What biaxial strain in the (001) plane brings the volume per atom of AuBr (P4_2/ncm) to 26.398 Å³? We accept anything within 0.040 Å³ and find it with PBE+D3 calculations in SIESTA. The settings we can run are -2.4, -1.2, 0, +1.2 and +2.4 %, and those are the only ones available to us.

We begin at 0 %, which gives 26.254 Å³. The value so far is too low. We know that stretching a crystal usually gives it more volume, so the next setting should be on the side this points to. That is +1.2 %, and it gives 26.419 Å³. That falls within the tolerance, so we are done.